# Share of Se replaced by S needed to reach a target mean nearest-neighbour distance in MoSe2 (R3m)

At which share of Se replaced by S does the mean nearest-neighbour distance of MoSe2 (R3m) reach 2.3867 Å, within 0.0050 Å? This is answered here by calculations with LDA in CP2K 2026.2. The runs were limited to 0, 16.7, 66.7, 83.3 and 100 %, and any answer has to be chosen from among these settings.

The search starts at 83.3 %, and the value there is 2.3981 Å. That lies too high. To learn which way the value moves, a second run is made at 100 %. It gives 2.3858 Å.

The run at 100 % gives 2.3858 Å, which meets the target. In total the search needed two runs. An interpolation between the runs puts the exact value of 2.3867 Å at about 98.8 %.